This section looks for a band gap of 1.32 eV, within 0.08 eV, among 13 crystals that contain zinc. We compute the band gap of each candidate separately, with RPBE in GPAW 26.7.0. These calculations start from structures relaxed beforehand with PBE. The mean atomic mass of each candidate is already known. The table lists it.

| candidate | structure | mean atomic mass (u) |
|---|---|---|
| ZnCdSe2 | R3m | 84 |
| ZnPbTe2 | R-3m | 132 |
| Zn3Cd | Pmm2 | 77 |
| MgZn2O3 | P3m1 | 34 |
| ZnSnO3 | C2/m | 46 |
| ZnCdH4 | Cmmm | 30 |
| ZnAl3GaCdO8 | P-1 | 33 |
| MgZnO2 | P3m1 | 30 |
| ZnBeSe2 | P3m1 | 58 |
| Zn3CdS4 | P3m1 | 55 |
| ZnCd3Te3Se | R3m | 108 |
| Zn3InAs2P | P-6m2 | 70 |
| Zn3Se2S | Imm2 | 64 |

In earlier results for crystals that contain zinc, the mean atomic mass and the band gap mostly move in opposite directions. A higher mean atomic mass thus points to a smaller band gap. This guides the choice.

The search begins with MgZnO2, which gives a band gap of 1.79 eV. The value exceeds the target. A higher mean atomic mass is called for. ZnSnO3 has 46 u and gives 0.78 eV. A linear estimate from the last two results points to a mean atomic mass near 37 u. The closest remaining candidate is MgZn2O3 (34 u). Its result is 1.32 eV. This meets the target of 1.32 eV, so the search ends here.